Using GPAW with PBEsol, several runs were made to find the share of Sb replaced by As at which BiSbTe2Se (single layer) has a formation energy of -0.142 eV/atom, allowing a difference of 0.003 eV/atom. Only a fixed set of settings is available for the runs, namely 0, 33.3, 66.7 and 100 %.

At 0 %, the first calculation gives -0.172 eV/atom.

Since the first result was too low and it came from the setting at the very end of the range, the search had to move in the only direction left. This led to 66.7 %, which gave -0.120 eV/atom.

Following a straight line through the last two points, the target should be reached at about 38 %. At 33.3 %, the closest setting available, the result is -0.141 eV/atom.

This meets the target of -0.142 eV/atom within the tolerance, and the search ends.

The following table gathers every run from this section, listed in the order they were made.

```
share replaced (%)  formation energy (eV/atom)
0                                       -0.172
66.7                                    -0.120
33.3                                    -0.141
```